We searched 11 crystals that contain tin for one with a band gap of 1.86 eV, within 0.20 eV, calculating the band gap of each candidate in turn with HSE06@PBE in GPAW 26.7.0. Structural relaxation had been carried out earlier with rev-vdW-DF2, and the relaxed structures were used as given.

For all candidates, the mean atomic mass was available in advance, as listed in the following table.

```
candidate  structure  mean atomic mass (u)
ZnSnTe2       Pmn2_1                 109.8
Ge3Sn5O8        P4mm                  58.7
MgSn5O6         P4mm                  59.5
MgSn2Se3      P4/nmm                  83.1
MgSnF4        Pmn2_1                  36.5
SrSnF4        P4/nmm                  47.1
CaSnI2F2        P4mm                  75.1
SnS           P4/nmm                  75.4
MgSn3O4         Amm2                  55.6
Sn6SeO5         Amm2                  72.6
MgSnO2        P4/nmm                  43.8
```

Earlier results for crystals that contain tin showed that those with a higher mean atomic mass mostly had a smaller band gap, and this guided the choice of candidates.

The search began with CaSnI2F2. Its band gap was calculated as 2.86 eV.

With the result too high, we chose MgSn2Se3, whose mean atomic mass of 83.1 u was higher. Its calculation gave 0.38 eV.

A linear estimate from the last two results placed the target near a mean atomic mass of 78.3 u. The closest remaining candidate was SnS (75.4 u), which gave 0.62 eV.

The search ended without a match. From the results so far and the rule that guided the search, the wanted crystal was expected to have a mean atomic mass between 75.1 u and 75.4 u, but none of the untried candidates fell in that range. The closest result was that of CaSnI2F2, at 2.86 eV.